Search over biaxial strain in the (001) plane for a target mean nearest-neighbour distance in ZrTi3O8 (C2/m)

We look for the biaxial strain in the (001) plane that gives ZrTi3O8 (C2/m) a mean nearest-neighbour distance of 1.9799 Å, to within 0.0020 Å, using PET-MAD-S 1.6 in UPET. We can run the calculations only at -2, -1, 0, +1 and +2 %.

We begin with 0 %, which yields 1.9634 Å. So far the value is too low, and stretching a crystal usually moves its atoms apart. This points to +2 % as the next setting. It gives 1.9802 Å. That lies close enough to 1.9799 Å, and the search ends after two runs. An interpolation between the runs puts an exact 1.9799 Å near +1.96 %.